The aim is to identify, among 12 crystals of space group Imm2, a crystal whose maximum zone-centre phonon frequency without LO shift is 435.5 cm⁻¹ to within 7.0 cm⁻¹. Candidates are calculated one after another with Stillinger-Weber using LAMMPS 22 Jul 2025.

Values of mean nearest-neighbour distance from earlier calculations are available for all candidates and are shown here.

| candidate | mean nearest-neighbour distance (Å) |
|---|---|
| Cd5Se4S | 2.5836 |
| ZnCd2Hg2Te5 | 2.7565 |
| Zn2HgSe3 | 2.4859 |
| CdHg2Se2S | 2.5685 |
| Zn5Te2SeS2 | 2.4733 |
| ZnHg2Te3 | 2.6968 |
| ZnCdHgSe3 | 2.5469 |
| Zn3Te2Se | 2.5250 |
| Zn4CdTe4Se | 2.5877 |
| Cd2Hg3Te3Se2 | 2.7042 |
| ZnCdHgTe3 | 2.7275 |
| ZnCdHgS3 | 2.4424 |

In earlier results for crystals of space group Imm2, the maximum zone-centre phonon frequency without LO shift was mostly lower when the mean nearest-neighbour distance was larger. This tendency is used to select among the candidates.

The search starts with Zn3Te2Se, which gives 311.1 cm⁻¹.

Too low, so the search moves to a smaller mean nearest-neighbour distance. ZnCdHgS3, with 2.4424 Å, gives 442.2 cm⁻¹.

With this result the target of 435.5 cm⁻¹ is met within the tolerance, and this crystal is therefore the answer.